Task: find the biaxial strain in the (001) plane at which the c-axis lattice thermal conductivity at 300 K of GeO2 (rutile) reaches 54.39 W/(m K), within 0.20 W/(m K). Calculations with PBEsol in Quantum ESPRESSO 7.5 answer this. Permitted settings for the runs are -1.2, 0, +1.2 and +2.4 %. Intermediate values are not available.

Run 1 is at 0 %: 54.00 W/(m K). The result falls short of the target. A second run at -1.2 %, to find the direction, gives 55.06 W/(m K). Look at -1.2 % and 0 %. No other setting lies between them. The target of 54.39 W/(m K) falls between their results. But both results miss the tolerance. So the search ends with 0 % as the closest, at 54.00 W/(m K). Drawing a straight line between the two results gives about -0.4 %.